**A target density of states near the Fermi level among crystals that contain ruthenium**

Which of 9 crystals that contain ruthenium has a density of states near the Fermi level of 1.45 states/eV per atom, to within 0.03 states/eV per atom? We calculate the density of states near the Fermi level with PBE in the unnamed code, one candidate at a time. Earlier calculations give the following values of mean nearest-neighbour distance for the candidates.

| candidate | structure | mean nearest-neighbour distance (Å) |
|---|---|---|
| Ta2RuCN2 | Cm | 2.061 |
| Ba2TiRuO6 | P4/mmm | 2.165 |
| Sr2TiRuO6 | P4/mmm | 2.120 |
| VCoRuSi6 | P3m1 | 2.372 |
| NiRu | P4/mmm | 2.597 |
| Ca2TiRuO6 | P4/mmm | 2.087 |
| TaCo3Ru3Mo | Pm | 2.588 |
| Al2NiRu | Heusler | 2.554 |
| Ni3Ru4 | C2/m | 2.580 |

For crystals that contain ruthenium, previous results suggest that the density of states near the Fermi level is mostly higher where the mean nearest-neighbour distance is larger. The choice is guided by this.

The search begins with Ca2TiRuO6, which gives 0.34 states/eV per atom.

Too low. The next candidate, NiRu, has a larger mean nearest-neighbour distance (2.597 Å) and gives 1.44 states/eV per atom.

This result is within the tolerance of the target value, so the search stops, having needed two runs.